Which of 13 crystals that contain germanium has a longitudinal speed of sound of 4.086 km/s, within 0.100 km/s? To answer this, r2SCAN calculations are run in the unnamed code on one candidate after another. The following table collects the volume per atom of every candidate, taken from earlier calculations.

| candidate | volume per atom (Å³) |
|---|---|
| ReGe2 (I4/mmm) | 14.8 |
| MgZnGe2O6 (R3) | 9.8 |
| Ge2SnN4 (P2_1/m) | 13.7 |
| Ca6Ge2SO (C2/m) | 24.4 |
| Zn2Ge (antifluorite) | 17.7 |
| Si3Ge4Sn (P-43m) | 23.0 |
| TaWGe4 (P4/mmm) | 15.5 |
| Mn4GeTe5 (R-3m) | 25.6 |
| GeSn (P2_1) | 25.9 |
| RbGeI3 (cubic perovskite) | 40.9 |
| SiGe6Sn4C (Cm) | 24.0 |
| Si3Ge (R3m) | 20.7 |
| GeSn4C3 (P-43m) | 18.9 |

Earlier results for crystals that contain germanium indicate that a larger volume per atom mostly goes together with a lower longitudinal speed of sound. The choice of candidates was based on this.

As a starting point, Si3Ge4Sn is calculated, giving a longitudinal speed of sound of 5.749 km/s. The value exceeds the target, and the search therefore moves to a larger volume per atom. For GeSn, with a volume per atom of 25.9 Å³, the result is 3.933 km/s. The last two results define a straight line that reaches the target at a volume per atom of about 25.7 Å³. Of the candidates not yet calculated, Mn4GeTe5 (25.6 Å³) is closest, and its result is 4.031 km/s. This crystal is therefore the one that was sought, found after three runs.